**A screen of crystals that contain strontium by formation energy**

Here the question is which of 11 crystals that contain strontium gives a formation energy of -2.0501 eV/atom. A deviation of 0.1000 eV/atom is allowed. The formation energy is calculated candidate by candidate, using LDA in SIESTA. Earlier calculations give the volume per atom of each candidate. The table lists them.

```
candidate,volume per atom (Å³)
NaSrP (P-62m),23.9
SrCuO2 (P4/mmm),12.6
Sr2ZrHfO6 (I4/m),13.2
SrPtAs (P6_3/mmc),22.6
BaSrPb2O6 (P4mm),15.6
Sr2LiAuO4 (P4/mmm),13.2
BaSr3Cl8 (Pm-3m),27.4
Ba3SrBr2N2 (Pm),26.4
SrSiO3 (cubic perovskite),9.5
SrCdF4 (R-3m),13.9
Sr2ZrHfO6 (P4/mbm),13.2
```

For crystals that contain strontium, earlier results link two properties. When the volume per atom is larger, the formation energy is mostly higher. The search follows this trend.

Sr2LiAuO4 is calculated first. The result is -2.3765 eV/atom. The value is too low. The next crystal, BaSrPb2O6, has a larger volume per atom: 15.6 Å³. It gives -1.9980 eV/atom. This crystal meets the target of -2.0501 eV/atom. The search is complete.